# Pressure as a control on the volume per atom of ScGaCu2O4 (P-3m1)

For ScGaCu2O4 (P-3m1), the question is which pressure yields a volume per atom of 11.56 Å³ within 0.04 Å³. Calculations with PBEsol, carried out in VASP, provide the answer. No settings other than 0, 3, 6 and 12 GPa were considered in the runs.

A first calculation at 0 GPa gives a value of 11.79 Å³. The current value is too high, and the physics offers a clear guide here: pressure lowers the volume per atom. Following this, the search turns to 6 GPa, where the value is 11.35 Å³. From a linear estimate based on the last two runs, the target should lie near 3.1 GPa. A run at the nearest available setting, 3 GPa, gives 11.56 Å³. This meets the target of 11.56 Å³ within the tolerance, which concludes the search after three runs.

The table below lists every run described above, in the order in which it was carried out.

```
pressure (GPa)  volume per atom (Å³)
0                              11.79
6                              11.35
3                              11.56
```